This search looks for the strain along [0001] under uniaxial stress at which the uniaxial stress of GaInSbAs (R3m) equals 0.947 GPa, to within 0.200 GPa. All runs are done with PBEsol in VASP 6.6.1. Only -2, -1, +1 and +2 % are possible as settings for the runs.

A first run at −2 % gives −1.692 GPa.

The current result is too low, and more stretching needs more tensile stress. The search therefore continues with −1 %, which gives −0.842 GPa.

A linear estimate from the last two runs points to about +1.1 %. The closest setting on offer is +1 %. It gives 0.832 GPa.

That lies within the tolerance around the target of 0.947 GPa. The search stops here.